This search runs through 11 crystals of two elements to find a mean nearest-neighbour distance of 1.766 Å, allowing 0.050 Å. Calculations with PBE in ABINIT are done for one crystal at a time. Listed below is the mean atomic mass, already available, for each candidate.

| candidate | mean atomic mass (u) |
|---|---|
| NbC (rock salt) | 52.46 |
| VCr (CsCl type) | 51.47 |
| GeO2 (P3_121) | 34.88 |
| Si3N4 (I-43d) | 20.04 |
| YCd3 (Fm-3m) | 106.53 |
| Ta3V (Fm-3m) | 148.45 |
| TaMo (Cmmm) | 138.45 |
| TiS (NiAs type) | 39.96 |
| Nb3In (Fm-3m) | 98.38 |
| VC (rock salt) | 31.48 |
| CuPd (CsCl type) | 84.98 |

Earlier results for crystals of two elements show that those with a higher mean atomic mass mostly have a larger mean nearest-neighbour distance. This guides the choice.

The calculation for Ta3V, the first candidate, yields 2.815 Å.

To bring the value down, a candidate with a lower mean atomic mass is taken: TiS, at 39.96 u. The result is 2.480 Å.

A value above the target calls for a lower mean atomic mass. The choice is Si3N4, whose mean atomic mass is 20.04 u, and its result is 1.756 Å.

This crystal is the one sought, and the search ends.